Which of 11 films that contain selenium has a surface energy of 0.93 J/m², within 0.01 J/m²? Candidates are calculated one after another with Stillinger-Weber in LAMMPS.

Known values of the mean nearest-neighbour distance from earlier calculations are collected for all candidates here.

| candidate | crystal structure | film | mean nearest-neighbour distance (Å) |
|---|---|---|---|
| Cd4HgSe4S(11-20) | R3m | 8.6 Å | 2.592 |
| ZnCdTeSe(11-20) | R3m | 10.9 Å | 2.546 |
| Zn3Te2Se(100) | Imm2 | 8.4 Å | 2.524 |
| ZnCdSeS(010) | Pmc2_1 | 21.1 Å | 2.444 |
| ZnCd2SeS2(010) | Imm2 | 18.2 Å | 2.439 |
| Zn5Se2S3(11-20) | R3m | 7.7 Å | 2.369 |
| ZnCd4Se3S2(100) | Imm2 | 8.3 Å | 2.495 |
| Zn6TeSe3S2(100) | C2 | 6.0 Å | 2.411 |
| Zn4CdSe5(11-20) | R3m | 8.1 Å | 2.467 |
| Cd4HgTe4Se(010) | Imm2 | 11.4 Å | 2.737 |
| Zn2CdSe3(010) | Imm2 | 12.5 Å | 2.483 |

For films that contain selenium, earlier results show that the surface energy is mostly lower where the mean nearest-neighbour distance is larger. This rule guides which candidate comes next. A first calculation, for ZnCd4Se3S2(100), yields 0.85 J/m². The value is below the target. A candidate with a smaller mean nearest-neighbour distance, ZnCd2SeS2(010) at 2.439 Å, gives 0.93 J/m². Here the crystal that was looked for is found, and no further candidates are needed.